**Finding a crystal with the right entropy at 298 K among crystals of three elements**

Which of 15 crystals of three elements has an entropy at 298 K of 48.2 J/(K·mol of atoms), within 1.0 J/(K·mol of atoms)? We calculate the entropy at 298 K with PET-OMAD-S in UPET, one candidate at a time. Earlier calculations give the mean nearest-neighbour distance for every candidate, as shown in the following table.

| candidate | structure | mean nearest-neighbour distance (Å) |
|---|---|---|
| Y3AgIr2 | P-3m1 | 2.9487 |
| LiGaO2 | R-3m | 2.0364 |
| LiAg2Si | Heusler | 2.6704 |
| CsK3Br4 | Pm-3m | 3.3861 |
| Li2AlPt | F-43m | 2.5943 |
| CaAuAs | half-Heusler | 2.8077 |
| KMgH3 | cubic perovskite | 2.1534 |
| ZnCdSe2 | Cm | 2.4919 |
| MgNiAs | half-Heusler | 2.4803 |
| ScGaN2 | Cm | 1.9846 |
| CsCdF3 | cubic perovskite | 2.4171 |
| Ta2AlB6 | R-3m | 1.9558 |
| Ga3SbP2 | P3m1 | 2.3947 |
| MgNi3B | Pm-3m | 2.0681 |
| Ba2PI | R-3m | 3.2890 |

A useful pattern from earlier results: among crystals of three elements, a larger mean nearest-neighbour distance mostly comes with a higher entropy at 298 K. We will use this as a guide.

The first candidate is Y3AgIr2, and its entropy at 298 K comes out as 42.6 J/(K·mol of atoms).

Since the value falls short, we look for a larger mean nearest-neighbour distance. Ba2PI has 3.2890 Å, and its result is 48.0 J/(K·mol of atoms).

This crystal matches the target closely enough, and the search is complete.